Using rVV10 in the unnamed code, we searched for the strain along [11-20] under uniaxial stress at which the volume per atom of GeSnSb4Te8 (R-3m) equalled 33.497 Å³ within 0.010 Å³. Only -0.8, 0, +0.8 and +1.6 % were open to calculation, so the answer had to be chosen from among these values.

The first run, at 0 %, gave 33.304 Å³. The result so far was too low. Since stretching a crystal usually gives it more volume, the next run used +1.6 %, which gave 33.499 Å³. The value was within the tolerance of the target, which ended the search.